For Si3Ge3N8 (R-3m), the aim is to find the share of Ge replaced by Zr at which the band gap comes to 1.14 eV, within 0.08 eV, using PBE calculations in Quantum ESPRESSO 7.5. Only the settings 0, 33.3, 66.7 and 100 % were available for the runs.

A first run is made at 100 % and gives 0.00 eV. Because the opening run already used the outermost setting and came out too low, the search could move in one direction only. The next run used 66.7 %, with the result 0.33 eV. The last step went the right way but not far enough, so the next run is at 33.3 %, further on. It gives 1.19 eV. The tolerance is satisfied at this point, which concludes the search. Exactly 1.14 eV would follow, by interpolation between the runs, at about 35.2 %.